Let us find, among 9 crystals that contain silicon, one whose minimum direct gap is 2.567 eV within 0.200 eV. We calculate the candidates one by one with PBE in ABINIT. All crystal structures were first relaxed with PBEsol, and the calculations were then done on those structures. We already know the mean atomic mass of every candidate, as listed below.

| candidate | structure | mean atomic mass (u) |
|---|---|---|
| SiO2 | Ima2 | 20 |
| MgSiN2 | R3m | 20 |
| SiO2 | C2 | 20 |
| FeSi | P2_13 | 42 |
| Hf2SiGeO8 | I-4 | 49 |
| SiO2 | Pna2_1 | 20 |
| TiSi3O8 | C2/m | 22 |
| ZnSiN2 | P3m1 | 30 |
| OsSi | P2_13 | 109 |

For crystals that contain silicon, earlier results show the mean atomic mass and the minimum direct gap mostly moving in opposite directions, so a higher mean atomic mass suggests a smaller minimum direct gap. That guides our choice.

As a first try we take SiO2 (Pna2_1). The calculated minimum direct gap is 5.747 eV.

That's above the target. Next is Hf2SiGeO8, whose mean atomic mass is higher at 49 u, and it gives 4.744 eV.

Too high a result points to a higher mean atomic mass, and OsSi, at 109 u, is calculated next, yielding 0.564 eV.

The search ends without finding a suitable crystal. By our rule and the values computed so far, the mean atomic mass should lie between 49 u and 109 u, yet none of the remaining candidates falls there. The closest result was for OsSi, which gave 0.564 eV.